## Search over share of Zr replaced by Hf for the target density of ZrSi (Cmcm)

The question is which share of Zr replaced by Hf gives ZrSi (Cmcm) a density of 6.014 g/cm³, within 0.200 g/cm³. It was answered by calculations with PET-OMat-S in UPET. Calculations are available only at the following settings: 0, 12.5, 62.5, 87.5 and 100 %.

The search begins at 0 %, which gives 5.593 g/cm³.

The first run sat at one end of the available settings and its value came out too low. That leaves only the settings on one side, so the next run uses 12.5 %, which gives 6.129 g/cm³.

That is close enough to the target of 6.014 g/cm³, and the search ends.

Interpolation between the runs gives about 9.8 % as the setting for exactly 6.014 g/cm³.